# Searching among crystals of two elements for a given maximum zone-centre phonon frequency without LO shift

The aim is to identify, among 13 crystals of two elements, one with a maximum zone-centre phonon frequency without LO shift of 66 cm⁻¹ within 8 cm⁻¹, and to this end the candidates are calculated one at a time with SevenNet-l3i5 in SevenNet.

Previous calculations supply the mean nearest-neighbour distance of all candidates considered here, which are listed in the following table.

```
candidate    structure  mean nearest-neighbour distance (Å)
Al3Cu5           P-6m2                               2.4109
Al5In             C2/m                               2.8472
TiCu         CsCl type                               2.6669
HfC          rock salt                               2.3253
FeCu3           P4/mmm                               2.5033
InN          rock salt                               2.3553
EuAl4           I4/mmm                               2.7671
IrRu            P4/mmm                               2.7148
LuAu         CsCl type                               3.0600
AlCu         CsCl type                               2.5861
Ti3Bi         P6_3/mmc                               2.8889
CdS        zinc blende                               2.5723
LaH2          fluorite                               2.4486
```

Earlier results for crystals of two elements show that those with a larger mean nearest-neighbour distance mostly have a lower maximum zone-centre phonon frequency without LO shift, and this trend guides the choice of candidates.

The first candidate is LaH2, and its maximum zone-centre phonon frequency without LO shift is calculated to be 828 cm⁻¹. With the value too high, the next choice is LuAu, which has a larger mean nearest-neighbour distance of 3.0600 Å and gives 69 cm⁻¹. It follows that this is the crystal being looked for, found after two runs.